Log: mean nearest-neighbour distance of Ni3B (Pnma) as a function of pressure

Question for this entry: at which pressure does the mean nearest-neighbour distance of Ni3B (Pnma) come to 1.9998 Å (within 0.0010 Å)? I answer it with PBEsol runs in VASP. My runs have to be done at one of 0, 3, 6 and 12 GPa.

Run 1 at 0 GPa: 2.0065 Å.

Result is too high. From physics, pressure usually brings the atoms closer together. Next I ran 6 GPa, and it gave 1.9941 Å.

By a straight line through the last two results, the target lies at about 3.2 GPa. I ran the nearest setting, 3 GPa, and got 2.0001 Å.

That matches 1.9998 Å within tolerance. Done.

Here are all the runs described above, in the order I made them.

```
pressure (GPa)  mean nearest-neighbour distance (Å)
0                                            2.0065
6                                            1.9941
3                                            2.0001
```